This search looks for the pressure that brings the lattice parameter b of TiRe2WTe8 (Pm) to 3.4394 Å (tolerance 0.0005 Å). Calculations use PBE+D3(BJ) in VASP. The available settings are limited to 0, 0.5, 1 and 1.5 GPa, and the answer must be sought among these.

We started at 0 GPa and got 3.4427 Å. The value so far is too high. Since pressure usually shortens the lattice parameters, the next run uses 1 GPa, which gives 3.4359 Å. The linear estimate says about 0.49 GPa. We ran the nearest available setting, 0.5 GPa, and got 3.4397 Å. This falls within the tolerance of the target, and the search ends after three runs.